**Change in volume per atom across chlorine-doped crystals: finding a crystal with a set value**

The task is to find, among 10 chlorine-doped crystals, a crystal whose change in volume per atom is 0.9 % within 0.2 %. Each candidate is computed in turn with PBEsol in the unnamed plane-wave code.

The distance to the site's neighbours of each candidate is known from earlier calculations and is listed in the table below.

```
candidate   crystal structure                      defect  mean distance to neighbours (Å)
NaCu7O4                  C2/m  Cl-doped, cell of 24 atoms                             2.41
NbS                 NiAs type  Cl-doped, cell of 36 atoms                             2.60
Sr2ZrHfO6                I4/m  Cl-doped, cell of 40 atoms                             2.43
GaCuSe2                 I-42d  Cl-doped, cell of 40 atoms                             2.55
TiTa3C4                 Pm-3m  Cl-doped, cell of 32 atoms                             2.46
K2TaSbO6                Fm-3m  Cl-doped, cell of 40 atoms                             2.31
TiC                 rock salt  Cl-doped, cell of 54 atoms                             2.33
Cd5Te2SeS2                R3m  Cl-doped, cell of 30 atoms                             2.82
CuPN2                   I-42d  Cl-doped, cell of 32 atoms                             2.16
CaTiGeO5                 C2/c  Cl-doped, cell of 32 atoms                             2.18
```

To guide the choice, we use a trend from earlier results for chlorine-doped crystals: those with a larger distance to the site's neighbours mostly have a smaller change in volume per atom. To start, we take Cl-doped TiTa3C4, which gives 3.5 %. To bring the result down, the search picks a crystal with a larger distance to the site's neighbours: Cl-doped NbS (2.60 Å). It gives 0.3 %. Drawing a straight line through the last two points suggests a distance to the site's neighbours of roughly 2.57 Å. We take Cl-doped GaCuSe2, with 2.55 Å, and obtain 1.0 %. This is the crystal we were looking for, so the search ends.